A target density of states near the Fermi level among crystals of space group I4/mmm

Question: which of 9 crystals of space group I4/mmm has a density of states near the Fermi level of 0.962 states/eV per atom, within 0.030 states/eV per atom? The density of states near the Fermi level is calculated with r2SCAN+rVV10 in the unnamed code, one candidate at a time. Structures come from an earlier relaxation with PBEsol. Already known for all candidates is the mean atomic mass:

```
candidate,mean atomic mass (u)
Co2NiSi6,38.3
HoOs2Sn2,156.6
BaCo2As2,81.0
HoOs2Ge2,138.1
CaCo2P2,44.0
LaAu2B2,110.9
FeNi2,57.7
LaMo2B2,70.5
LaCo2B2,55.7
```

Earlier results for crystals of space group I4/mmm show that a higher mean atomic mass mostly goes with a higher density of states near the Fermi level, which guides the choice.

The first candidate, HoOs2Sn2, gives 1.261 states/eV per atom. The result is too high. Next comes HoOs2Ge2, whose mean atomic mass is lower (138.1 u). It gives 0.972 states/eV per atom. The result meets the target of 0.962 states/eV per atom, which ends the search with this crystal.